At which share of Th replaced by Hf does the density of ThPd3 (P6_3/mmc) reach 12.88 g/cm³, within 0.04 g/cm³? We answer this with calculations using r2SCAN in the unnamed code. One practical point before we go on: calculations can be done only at 0, 25, 50, 75 and 100 %.

For a start, we try 25 %, which gives 12.56 g/cm³. The result is too low, but a single run does not show which way to move. A second run at 75 % gives 12.90 g/cm³. That is close enough to the target of 12.88 g/cm³, so the search stops here after two runs.